**Determination of the strain along [100] under uniaxial stress that sets the mean nearest-neighbour distance of Ba2SrTi3O9 (P4/mmm)**

Question: at which strain along [100] under uniaxial stress does the mean nearest-neighbour distance of Ba2SrTi3O9 (P4/mmm) reach 2.1095 Å, within 0.0010 Å? Calculations with r2SCAN in VASP are used to answer it. For this search, runs are limited to -4.5, -3, -1.5 and 0 %.

At -1.5 %, the first calculation yields 2.1315 Å. With the result too high, the search turns to the side indicated by physics: stretching a crystal usually moves its atoms apart. Accordingly, -3 % is run next and returns 2.1215 Å. A straight line through the last two runs reaches the target at about -4.8 %. The nearest available setting is -4.5 %, which gives 2.1099 Å. The result matches 2.1095 Å within the tolerance. The search ends here.